rev-vdW-DF2 calculations in VASP, done one candidate at a time, are used to find which of 10 crystals of two elements has a density within 0.30 g/cm³ of 10.44 g/cm³. The following table lists the candidates together with their known mean atomic mass.

| candidate | structure | mean atomic mass (u) |
|---|---|---|
| NiPt3 | Cu3Au type | 160.98 |
| HfB2 | P6/mmm | 66.70 |
| HfZn2 | cubic Laves | 103.08 |
| CrS2 | Fd-3m | 38.71 |
| BN | WC type | 12.41 |
| LuGa3 | Cu3Au type | 96.03 |
| AlSb | rock salt | 74.37 |
| TaGe | R-3m | 126.79 |
| HfS2 | P6_3/mmc | 80.87 |
| SnS | Pmn2_1 | 75.38 |

For crystals of two elements, earlier results suggest that the density is mostly higher where the mean atomic mass is higher. We use this as a guide.

HfS2 is the first candidate. Its result is 6.14 g/cm³.

The result is too low. Going to a higher mean atomic mass leads us to TaGe (mean atomic mass 126.79 u), with a result of 10.80 g/cm³.

The result is too high. Going to a lower mean atomic mass leads us to HfZn2 (mean atomic mass 103.08 u), with a result of 10.60 g/cm³.

The result is within the tolerance, so this is the crystal we were looking for.